We searched for the strain along [100] under uniaxial stress that brought the uniaxial stress of Al3Cu3WMo (Pmm2) to −1.277 GPa, within 0.100 GPa, using PBE calculations performed with VASP 6.6.1. The grid of settings comprised -1.6, -0.8, +0.8 and +1.6 % only.

A first calculation was made at −0.8 % and gave −0.683 GPa. The result was too high. It is known that more stretching needs more tensile stress. The search therefore moved to −1.6 %, and this run gave −1.287 GPa.

The value was within the tolerance, and the search was complete after two runs. Interpolation between the runs placed exactly −1.277 GPa at about −1.587 %.